### Searching over strain along [010] under uniaxial stress for a target volume per atom in Ge2TeS (Cm)

At which strain along [010] under uniaxial stress does the volume per atom of Ge2TeS (Cm) come to 22.612 Å³, within 0.020 Å³? I answered this with PBEsol calculations in Quantum ESPRESSO. The available settings are -4.5, -3, -1.5 and 0 %. No runs are possible between or beyond these values.

I began with a run at -1.5 % and got 22.656 Å³. The value so far is too high. Since stretching a crystal usually gives it more volume, I moved to -4.5 %, which gave 22.454 Å³. Since the target falls between the runs at -4.5 % and -1.5 %, I chose -3 %, between the two. It gave 22.548 Å³. This search ended without a match. -3 % and -1.5 % are next to each other among the available settings, and their results enclose 22.612 Å³, yet both fall outside the tolerance. I record -1.5 % as the closest, with 22.656 Å³. Interpolating linearly between them puts the target at about -2.1 %.